The question considered here is which shear strain between [001] and [010] brings the mean nearest-neighbour distance of ZrW3Si4 (Pmm2) to 2.521 Å, to within 0.001 Å. It is answered by calculations in CP2K with PBEsol. Runs were possible at 0, +1.5, +3 and +4.5 % only, and the discussion below is confined to these settings.

A first run is made at 0 %, yielding 2.547 Å. With the initial run placed at the end of the range and its result lying above the target, every remaining candidate setting lies on a single side. Of these, +3 % is taken next, and it gives 2.531 Å.

Drawing a straight line through the two most recent results, the target would be met at approximately +4.9 %. The calculation is therefore made at +4.5 %, the nearest available setting, and gives 2.521 Å. This is sufficiently close to the target value of 2.521 Å, and the search ends here.